At what pressure does Hf2SeS3 (P3m1) reach a band gap of 0.15 eV, within 0.05 eV? Calculations with optB88-vdW in SIESTA can answer that, as follows. For the structures themselves, a relaxation with PBE+D3(BJ) was done first, and these calculations start from it. Of all the settings one might want, only 0, 2, 4 and 8 GPa can actually be computed.

At 0 GPa the result is 0.53 eV. The first run used a setting at one end of the range, and its value came out too high. That leaves only the settings on one side, so the next run uses 2 GPa. It gives 0.44 eV. A linear estimate based on the last two runs suggests 8.4 GPa. The closest setting is 8 GPa, and the calculation there gives 0.00 eV. With the target between the values at 2 GPa and 8 GPa, the next setting is 4 GPa. The result is 0.26 eV. No setting hits the target. The target of 0.15 eV lies between the results for 4 GPa and 8 GPa, which are neighbouring settings, but neither result is within tolerance. The closest is 4 GPa, with 0.26 eV. A straight line between the two results reaches the target at about 5.7 GPa.